### Search over biaxial strain in the (100) plane for a target mean nearest-neighbour distance of Ga2In2As3N (Pm)

The task was to determine at which biaxial strain in the (100) plane Ga2In2As3N (Pm) has a mean nearest-neighbour distance of 2.280 Å to within 0.001 Å. I answered it with LDA runs in CP2K. My runs are restricted to a fixed set of settings, namely -0.5, 0, +0.5 and +1 %.

I began with a run at +1 %, which gave 2.289 Å. The last value was too high. Because stretching a crystal usually moves its atoms apart, I chose +0.5 % for the next run, and it gave 2.283 Å. The value moved the right way, but not enough. The next run, at 0 %, gave 2.278 Å. This search stops without a setting that meets the tolerance. The target of 2.280 Å falls between the results of the adjacent settings 0 % and +0.5 %, and neither is close enough. The best available is 0 %, which gave 2.278 Å. A linear estimate between them places the target at about +0.20 %.